The aim here is to find the strain along [001] under uniaxial stress at which Cd5Te2SeS2 (I-4m2) has a minimum direct gap of 0.457 eV to within 0.007 eV. We address this with PBE+D3(BJ) in VASP. Before the calculations reported here, each structure was relaxed with PBE. Runs are available at -2.4, -1.2, 0, +1.2 and +2.4 % and at no other settings.

At 0 %, the starting point, the result is 0.386 eV. The result is below the target, but from one run the direction to take is unclear. A run at +1.2 % gives 0.350 eV. The linear estimate based on the last two runs is about -2.4 %. Running at -2.4 %, the nearest setting on offer, gives 0.453 eV. That result lies within the tolerance, and no further runs were needed. The search took three runs in total.